**Which of the crystals that contain nitrogen has the wanted Fermi velocity**

We look for a crystal among 12 crystals that contain nitrogen with a Fermi velocity of 4.060 ×10⁵ m/s, to within 0.200 ×10⁵ m/s. Each candidate is calculated separately, using LDA in VASP. We start from the mean nearest-neighbour distance of the candidates, taken from earlier calculations and collected in the table below.

| candidate | mean nearest-neighbour distance (Å) |
|---|---|
| TiMoN2 (P-6m2) | 2.11 |
| ZrTiN2 (P-6m2) | 2.16 |
| HfTiN2 (P-6m2) | 2.15 |
| ZnGeN2 (P-6m2) | 1.86 |
| TaNbCN (P4/mmm) | 2.19 |
| MgVN2 (P3m1) | 1.98 |
| NbN (zinc blende) | 2.03 |
| HfTaN2 (P4/mmm) | 2.20 |
| TaMoN2 (P-6m2) | 2.16 |
| TiTaN2 (P-6m2) | 2.13 |
| FeN (zinc blende) | 1.80 |
| WMoSiN (Pmm2) | 2.25 |

The search is guided by a trend seen in earlier results for crystals that contain nitrogen. Those with a larger mean nearest-neighbour distance mostly also have a higher Fermi velocity.

The search begins with TiMoN2, whose Fermi velocity is 2.771 ×10⁵ m/s. That is too low, so the next candidate has a larger mean nearest-neighbour distance: TaNbCN, with 2.19 Å. It gives 8.460 ×10⁵ m/s. Drawing a straight line through the last two results, we expect the target near a mean nearest-neighbour distance of 2.13 Å. The closest remaining candidate is TiTaN2 at 2.13 Å, which gives 3.935 ×10⁵ m/s. That settles it after three runs: this crystal is the one we were looking for.